Which of these 11 crystals of three elements has an elastic constant C11 of 85.4 GPa, within 9.0 GPa? We'll check them one by one, using SevenNet-l3i5 in SevenNet. First, the mean nearest-neighbour distance of each candidate. These come from earlier calculations.

```
candidate          mean nearest-neighbour distance (Å)
CoPdGe (P-62m)                                    2.43
Ti4Co5Pt (P4/mmm)                                 2.54
Ga4AgPt (P4/mmm)                                  2.64
Ti2MnFe (P4/mmm)                                  2.57
NaLiO2 (P3m1)                                     1.91
Si2Ge3Pb (I-4m2)                                  2.49
TiPd4Ge (P-6m2)                                   2.59
RbAgBr2 (P-3m1)                                   3.11
In4Sb3P (P-4m2)                                   2.78
Na2HCl (R-3m)                                     2.65
Co3Ni3Cu2 (P-4m2)                                 2.49
```

Here is a useful trend. Among crystals of three elements, when the mean nearest-neighbour distance is larger, the elastic constant C11 is mostly lower. Earlier results show this. We follow it.

Start with Ti4Co5Pt. It comes out at 181.4 GPa. The value is too high, so we move to a larger mean nearest-neighbour distance. We take In4Sb3P (2.78 Å) and get 63.3 GPa. Linear estimate: a mean nearest-neighbour distance of about 2.74 Å. Closest remaining: Na2HCl, at 2.65 Å. Value: 45.4 GPa. That's the wrong way for Na2HCl, even though the rule of thumb said otherwise. So the mean nearest-neighbour distance isn't everything. The search goes on. With the value below the target, Ti2MnFe is tried next for its smaller mean nearest-neighbour distance of 2.57 Å. The result is 331.9 GPa. The straight line through the last two results hits the target near 2.64 Å in mean nearest-neighbour distance. Of the crystals left, Ga4AgPt is nearest, with 2.64 Å. It comes out at 87.3 GPa. That is close enough to 85.4 GPa. We are done after five runs.